## Target mean nearest-neighbour distance of Nb5Ge3 (I4/mcm): scan over biaxial strain in the (110) plane

The question was at which biaxial strain in the (110) plane the mean nearest-neighbour distance of Nb5Ge3 (I4/mcm) would come to 2.6465 Å, with a tolerance of 0.0030 Å. Calculations with CHGNet 0.3.0 in the chgnet package were used to answer it. Only the settings -4.5, -3, -1.5 and 0 % were accessible to the calculations.

Starting at 0 %, the calculation returned 2.6546 Å. Because stretching a crystal usually moves its atoms apart, a value that was too high pointed towards −3 %. The run at −3 % gave 2.6295 Å. A straight line through the last two runs reached the target at about −1.0 %. The nearest available setting was −1.5 %, which gave 2.6450 Å. This met the requirement, and no further runs were made.